We screen 11 crystals of space group C2/m for a mean nearest-neighbour distance of 2.1765 Å, allowing 0.0300 Å, with sequential PBE calculations in SIESTA. The candidates and their known mean atomic mass are as follows.

\begin{tabular}{lr}
\hline
candidate & mean atomic mass (u) \\
\hline
Hf2TaNbRe2 & 167 \\
MgZnSiO4 & 26 \\
ScInN2 & 47 \\
Na3GaO3 & 27 \\
ScBiN2 & 70 \\
Ca2TiPtO6 & 42 \\
Cu5AuSn6 & 102 \\
In3Au5Se4 & 137 \\
Sr4ScNbSe8 & 80 \\
LiAg3Cl4 & 59 \\
CoPt2Rh & 138 \\
\hline
\end{tabular}

In earlier results for crystals of space group C2/m, crystals with a higher mean atomic mass mostly show a larger mean nearest-neighbour distance. The search relies on this trend.

The first candidate is Na3GaO3, whose mean nearest-neighbour distance comes out at 2.0564 Å. The result lies below the target, which points to Ca2TiPtO6 with its higher mean atomic mass of 42 u. It yields 2.0702 Å. A straight line through the last two results puts the target at a mean atomic mass of about 158 u. Of the remaining candidates, Hf2TaNbRe2 comes closest (167 u) and gives 2.8340 Å. A linear estimate from the last two results places the target near a mean atomic mass of 59 u. The nearest remaining candidate, LiAg3Cl4 with 59 u, yields 2.7076 Å. To bring the value down, we move to ScInN2, which has a lower mean atomic mass (47 u). Its result is 2.2843 Å. The results to date and the search rule narrow the mean atomic mass of the wanted crystal to the range from 42 u to 47 u. No candidate that we have not yet tried falls within it, so the search stops after five runs. The closest value comes from Ca2TiPtO6, at 2.0702 Å.